### Finding the biaxial strain in the plane normal to [001] that gives Ge2Sb2Te5 (P-3m1) a target shortest interatomic distance

I want the biaxial strain in the plane normal to [001] at which the shortest interatomic distance of Ge2Sb2Te5 (P-3m1) reaches 2.786 Å, within 0.001 Å. I calculate it with r2SCAN+rVV10 in the unnamed code. Runs are possible at -1.66, -1.15, -0.76 and 0 % only.

The first run, at -1.15 %, gives 2.793 Å.

So far the result is too high. I know that stretching a crystal usually moves its atoms apart. That points to -1.66 %, and there I got 2.787 Å. That is within the tolerance, so I stop here.